Matching a desired band gap within a set of crystals that contain indium

Among 12 crystals that contain indium, I looked for one with a band gap of 2.2 eV within 0.1 eV, calculating the band gap with G0W0@PBEsol in VASP for one candidate at a time. For the geometries, I used structures relaxed beforehand with a different method, PBE. I list below the mean atomic mass of each candidate, which is known in advance.

| candidate | structure | mean atomic mass (u) |
|---|---|---|
| ScInO3 | P6_3/mmc | 42 |
| AlIn2As2P | Cm | 73 |
| GaInN2 | P3m1 | 53 |
| Al2In2AsP3 | Fmm2 | 56 |
| Al3InO6 | R3 | 29 |
| GaIn3S6 | R3 | 61 |
| GaInN2 | P-4m2 | 53 |
| Ga2InN3 | Imm2 | 49 |
| Y2Sc3InN6 | C2/m | 43 |
| Al2In2As3P | Fmm2 | 67 |
| YInN2 | P4/nmm | 58 |
| Al2InP3 | Pmm2 | 44 |

For crystals that contain indium, previous results indicate that the band gap is mostly smaller when the mean atomic mass is higher. This guided my selection.

1. I started the search with AlIn2As2P, whose band gap came out as 1.0 eV.
2. Since the result is below the target, the next candidate was Al2In2As3P, with a lower mean atomic mass of 67 u. This gave 1.3 eV.
3. A linear estimate from the last two results places the target near a mean atomic mass of 49 u. The nearest remaining candidate is Ga2InN3, with 49 u, which gave 1.2 eV.
4. The result for Ga2InN3 moved away from the target, contrary to the rule of thumb, so the mean atomic mass is evidently not all that matters. I continued the search nonetheless. With the result too low, I selected ScInO3, which has a lower mean atomic mass of 42 u. It yielded 3.4 eV.
5. A straight line through the last two results puts the target at a mean atomic mass of about 46 u. Of the remaining candidates, Al2InP3 comes closest, at 44 u, and it gave 2.1 eV.

This agrees with 2.2 eV within the tolerance, so no further candidates needed to be examined.